A search of crystals that contain aluminium for a specified formation energy

Among 10 crystals that contain aluminium, one is sought whose formation energy equals -2.8150 eV/atom within 0.0500 eV/atom. The candidates are calculated one after the other with PBEsol in VASP 6.6.1. For each candidate, the volume per atom has already been calculated. The values are as follows.

```
candidate      structure  volume per atom (Å³)
AlGaInN3            P4mm                  10.9
TiAl5                R32                  16.0
YAl2InN4              Cm                  13.4
YScAl2N4            P4mm                  10.9
Al9Ni              P-6m2                  15.5
LuTiAl2O6         P4/mmm                   9.5
Al6NiPt3            P3m1                  15.3
CaZrAl8             C2/m                  19.0
AlIn7Sb3As2P3         Pm                  28.7
AlAgS2             I-42d                  20.7
```

The choice is guided by earlier results for crystals that contain aluminium: where the volume per atom is larger, the formation energy is mostly higher as well.

Starting with YScAl2N4, the calculated formation energy is -1.4802 eV/atom.

To lower the result, the search moves to a smaller volume per atom: LuTiAl2O6, with 9.5 Å³, gives -2.7817 eV/atom.

This lies within the tolerance, and the crystal is accordingly the one sought.